**Among crystals of two elements: a crystal with a target band gap**

A band gap of 3.66 eV is wanted, within 0.20 eV. The candidates are 12 crystals of two elements. Each is calculated in turn, with HSE06+D3(BJ) in VASP 6.6.1. Relaxation of the structures was done beforehand, with r2SCAN+D3(BJ).

Known values of mean atomic mass are given for all candidates in the following table.

| candidate | structure | mean atomic mass (u) |
|---|---|---|
| SO2 | Aea2 | 21.35 |
| TiS2 | R3m | 37.33 |
| ZrS2 | CdI2 type | 51.78 |
| AsS | NiAs type | 53.49 |
| SnS2 | CdI2 type | 60.94 |
| TaSe2 | CdI2 type | 112.96 |
| Sb2Se3 | R-3m | 96.09 |
| In2Se3 | P-3m1 | 93.31 |
| In2Se3 | R-3m | 93.31 |
| CS2 | Pbcn | 25.38 |
| BeS | P-3m1 | 20.54 |
| H8C13 | P-1 | 7.82 |

For crystals of two elements, earlier results indicate that a higher mean atomic mass mostly goes with a smaller band gap. The candidates are chosen with this in mind.

The search begins with BeS. It gives 4.51 eV. The value is too high. The next candidate, CS2, has a higher mean atomic mass (25.38 u). For it, 3.75 eV is obtained. The crystal sought has therefore been found.